# Which of the crystals that contain gallium came closest to the wanted longitudinal speed of sound

In this example we had 14 crystals that contain gallium and wanted to find one with a longitudinal speed of sound of 5.323 km/s, within 0.200 km/s. We calculated the longitudinal speed of sound with PET-MAD-S 1.6 in UPET 0.3.1, one candidate at a time. The mean atomic mass of each candidate was known beforehand and is listed below.

```
candidate	structure	mean atomic mass (u)
Al2Ga3Sb3P2	Imm2	69.0
Ga2AsN	P-4m2	57.1
TiGa6W	C2/m	81.3
Al5GaSb6	P31m	77.9
GaBP2	P-4m2	35.6
Ga2PN	Pmc2_1	46.1
Al3GaInSb5	Cm	87.4
GaIn2P3	P3m1	65.4
Ga2In2Sb2AsP	Cm	89.8
AlGa2SbP2	P3m1	58.4
Ga2In4As3P3	Cm	76.4
GaIn2Bi3	Imm2	154.4
AlGa2InSb4	R3m	96.0
Sc5GaN6	P-6m2	31.5
```

We used a trend seen in earlier results for crystals that contain gallium: those with a higher mean atomic mass mostly had a lower longitudinal speed of sound. This guided which candidate we picked. The search started with GaIn2P3. The calculation gave 5.042 km/s. The result was below the target. We therefore picked AlGa2SbP2, with a lower mean atomic mass of 58.4 u, and got 5.330 km/s. Its result fell within the tolerance of the target, and we ended the search after two runs.